# Mean nearest-neighbour distance of PbTiO3 (P4mm) as a function of shear strain between [001] and [110]

At which shear strain between [001] and [110] does the mean nearest-neighbour distance of PbTiO3 (P4mm) come to 1.9747 Å, within 0.0020 Å? I used r2SCAN+SOC calculations in the unnamed code to find out. Calculations are possible at 0, +2.25, +4.5 and +6.75 % only, and at no other setting.

A first calculation at 0 % gives 1.9793 Å. At the extreme setting used first, the result was too high. I therefore turned to the remaining side and ran +2.25 %, which gives 1.9716 Å. No available setting meets the target. The results for the neighbouring settings 0 % and +2.25 % enclose 1.9747 Å, yet both fall outside the tolerance. I list +2.25 % as the closest, with 1.9716 Å, and linear interpolation between the two gives about +1.3 %.